## Which of the crystals of four elements has the wanted degree of spin polarisation near the Fermi level

Among 9 crystals of four elements, I look for one with a degree of spin polarisation near the Fermi level of 22.8 %, within 3.0 %, calculating one candidate at a time with SCAN in VASP. I relaxed the crystal structures beforehand with r2SCAN, a different method from the one behind these values.

The table below lists the mean atomic mass of each candidate, which is already known.

| candidate | mean atomic mass (u) |
|---|---|
| LaTiAl2O6 (P4/mmm) | 33.7 |
| KLaRu2O6 (P4/mmm) | 47.6 |
| CaRu2PbO6 (I-42m) | 54.5 |
| Zr2HfCrN4 (C2/m) | 58.6 |
| Sr2TaRuO6 (P4/mmm) | 55.3 |
| FeCoPdPt (Pmmm) | 104.1 |
| CoPt2RuSi4 (Pm) | 82.8 |
| NaLaRu2O6 (P4/mmm) | 46.0 |
| MnCoPdPt (Pmmm) | 103.8 |

For crystals of four elements, earlier results show the degree of spin polarisation near the Fermi level mostly falling as the mean atomic mass rises. I use this to pick the next candidate.

1. I start with KLaRu2O6, which gives 92.4 %.
2. Too high, so I move to a higher mean atomic mass. CoPt2RuSi4 has 82.8 u and comes out at 21.6 %.

It falls within the tolerance, so this crystal is the one, found after two runs.